Target: minimum direct gap of 0.600 eV for ZnCdTeSe (P3m1), within 0.006 eV. Setting to vary: strain along [1-100] under uniaxial stress. Calculations with PBE in CP2K 2026.2. We can compute at -4.5, -3, -1.5 and 0 % and at no other settings.

At -3 % the value is 0.526 eV. Value too low so far. Direction unknown, so tried -1.5 %. Got 0.573 eV.

From a straight line through the last two results: about -0.6 %. Nearest setting, 0 %, gives 0.601 eV. This meets the target of 0.600 eV. Done after three runs.

Run list, oldest first:

```
strain (%)	minimum direct gap (eV)
-3	0.526
-1.5	0.573
0	0.601
```